This search looks for a density of states near the Fermi level of 0.35 states/eV per atom, within 0.04 states/eV per atom, among 9 crystals that contain ruthenium, calculating one candidate at a time with PBEsol in VASP. The table lists the mean nearest-neighbour distance for each candidate, taken from earlier calculations.

| candidate | mean nearest-neighbour distance (Å) |
|---|---|
| Al2Co3Ru3 (P-6m2) | 2.563 |
| MgRu2 (cubic Laves) | 2.694 |
| LaGdRu4Si4 (Cmmm) | 2.533 |
| TiRu3 (I4/mmm) | 2.674 |
| TaAgRu2 (Heusler) | 2.696 |
| TiTaCuRu (P4mm) | 2.627 |
| HfRuPb2O6 (Fm-3m) | 2.146 |
| PdRu3SiGe3 (Pm) | 2.451 |
| ThRu3Si2 (P6/mmm) | 2.546 |

In earlier results for crystals that contain ruthenium, those with a larger mean nearest-neighbour distance mostly have a higher density of states near the Fermi level. The choice of candidate follows this trend.

1. The search starts with TaAgRu2, which gives 1.31 states/eV per atom.
2. Since the result lies above the target, LaGdRu4Si4 comes next, with a smaller mean nearest-neighbour distance of 2.533 Å. Its value is 0.53 states/eV per atom.
3. A straight line through the last two results puts the target at a mean nearest-neighbour distance of about 2.495 Å. Of the remaining candidates, PdRu3SiGe3 comes nearest, at 2.451 Å, and gives 0.46 states/eV per atom.
4. A smaller mean nearest-neighbour distance should lower the result, so HfRuPb2O6 (2.146 Å) follows and gives 0.30 states/eV per atom.

The search closes here. From the results and the rule used to pick candidates, the wanted mean nearest-neighbour distance lies between 2.146 Å and 2.451 Å, and none of the untried crystals has a value in that range. Closest so far: HfRuPb2O6, with 0.30 states/eV per atom.